Target: a mean nearest-neighbour distance of 2.61 Å (tolerance 0.01 Å) for TaAs (I4_1md), adjusted through the pressure. Method: optB88-vdW, CP2K 2026.2. Calculations are available only at 0, 4, 8 and 12 GPa.

At 0 GPa, the first calculation yields 2.63 Å. Because pressure usually brings the atoms closer together and the present value is too high, setting 4 GPa was taken next. It gave 2.61 Å. The result agrees with the target of 2.61 Å within the tolerance, so no further runs were made.